Here the question was which of 9 crystals of space group Pm reaches a density of states at the Fermi level of 0.577 states/eV per atom, to within 0.007 states/eV per atom. The candidates were done one after another with r2SCAN in the unnamed plane-wave code. Before these calculations, the structures were relaxed with PBE, which is a different method from the one used for the values here.

The mean atomic mass of every candidate was known beforehand. Here it is:

\begin{tabular}{lr}
\hline
candidate & mean atomic mass (u) \\
\hline
PdPtIr2Si4 & 99.8 \\
NiPtSiGe & 88.6 \\
Ti3PtSi3Ge & 61.9 \\
Ni2PdPtSi4 & 66.4 \\
PdPtSiGe & 100.6 \\
PtIr3Si3Ge & 116.1 \\
Ni3PtSi3Ge & 66.0 \\
Co3PtSi3Ge & 66.1 \\
CoPtSiGe & 88.7 \\
\hline
\end{tabular}

For crystals of space group Pm, earlier results suggest a trend: the mean atomic mass and the density of states at the Fermi level tend to move in opposite directions, so those with a higher mean atomic mass mostly have a lower density of states at the Fermi level. This guides which one to pick.

The search begins with PdPtIr2Si4. Its density of states at the Fermi level is 0.132 states/eV per atom. Since the value falls short, the next candidate is Ti3PtSi3Ge, whose mean atomic mass of 61.9 u is lower. The result is 0.575 states/eV per atom. This crystal is the answer, since its result is within the tolerance of the target.